The task is to determine at which strain along [001] under uniaxial stress the volume per atom of NbAs (I4_1md) comes to 17.183 Å³ within 0.020 Å³. Each run is a PBEsol calculation in GPAW 26.7.0. In this exercise the calculations can be carried out only at the settings 0, +1.2, +2.4 and +3.6 %, so the answer must be chosen from among these values.

The first run, at 0 %, gives 17.133 Å³.

So far the value is too low. Since stretching a crystal usually gives it more volume, the next setting should lie on the side that corrects this, and we therefore try +2.4 %, which gives 17.312 Å³.

The straight line through the two latest runs meets the target at about +0.7 %. Taking the nearest available setting, +1.2 %, we find 17.223 Å³.

The settings 0 % and +1.2 % are neighbours among those available, and the target of 17.183 Å³ lies between their results, yet neither result falls within the tolerance. The closer of the two is +1.2 %, with 17.223 Å³. A straight line drawn between the two results would reach the target at about +0.7 %.

The table below lists all the runs described above, in the order in which they were made.

```
strain (%)	volume per atom (Å³)
0	17.133
2.4	17.312
1.2	17.223
```